A target electronic permittivity among crystals that contain carbon

Calculations with r2SCAN in the unnamed plane-wave code are used, one candidate at a time, to find which of 15 crystals that contain carbon has an electronic permittivity of 2.6 to within 0.2. For each candidate, the minimum direct gap is already known from earlier calculations and is given in the following table.

| candidate | minimum direct gap (eV) |
|---|---|
| YInCO (P6_3mc) | 1.44 |
| Si5SnC6 (P3m1) | 2.78 |
| Si7SnC8 (Pm) | 1.93 |
| Si7GeC8 (Pm) | 2.41 |
| AuCSN (R3m) | 1.95 |
| MgCO3 (R-3c) | 6.43 |
| YScCO (P6_3mc) | 1.61 |
| Si3SnC4 (P-43m) | 2.09 |
| GeSiC2 (P3m1) | 4.17 |
| SiCN2 (Pmn2_1) | 2.67 |
| Al4SeC2S (I-4) | 1.87 |
| CN (Pnnm) | 4.97 |
| CuCNO (P6_3mc) | 1.75 |
| SrC2 (C2/m) | 3.02 |
| KSrCO3F (P-6m2) | 4.72 |

For crystals that contain carbon, earlier results indicate that a larger minimum direct gap usually comes with a lower electronic permittivity. The search uses this as a guide. With YInCO as the first candidate, the result is 7.5. With the value too high, CN follows, having a larger minimum direct gap of 4.97 eV. It gives 5.1. Too high a result points to a larger minimum direct gap, and MgCO3, at 6.43 eV, is calculated next, yielding 2.7. With this result inside the tolerance, the search among crystals ends after three runs.